Searching among films that contain manganese for a chosen maximum atomic spin moment

We look for a crystal with a maximum atomic spin moment of 2.969 μB, within 0.060 μB, among 8 films that contain manganese. Each candidate is calculated separately with PBE, using CP2K. The geometries of the crystals come from an earlier relaxation with LDA.

Earlier calculations provide the density of states near the Fermi level for every candidate. These values are collected in the following table.

```
candidate	crystal structure	film	DOS within 0.2 eV of the Fermi level (states/eV per atom)
MnZn2Ni(110)	P4/mmm	7.4 Å	0.656
MnZn3Sn2S6(110)	–	7 Å, Sn at the surface	0.146
MnAl2Ni(110)	P4/mmm	3.9 Å	0.743
MnPt3(111)	Cu3Au type	4.4 Å	1.071
MnCrGe2(110)	Heusler	8.2 Å	0.630
Mg2MnZn3S6(110)	–	7 Å, Mg at the surface	0.081
MnMoN2(11-20)	P6_3/mmc	4.2 Å	0.698
MnZnS2(110)	–	7 Å, Mn at the surface	0.249
```

Among films that contain manganese, a higher density of states near the Fermi level has mostly gone together with a smaller maximum atomic spin moment in earlier results, and the search uses this as a guide.

Starting with MnMoN2(11-20), we obtain 2.129 μB. The result lies below the target, so the next choice is MnZnS2(110), with a lower density of states near the Fermi level of 0.249 states/eV per atom. This gives 4.479 μB. Joining the last two results with a straight line points to a density of states near the Fermi level of about 0.538 states/eV per atom. Among those still untried, MnCrGe2(110) (0.630 states/eV per atom) is nearest, and its result is 2.953 μB. The value of 2.953 μB for MnCrGe2(110) satisfies the target of 2.969 μB, and the search is complete after three runs.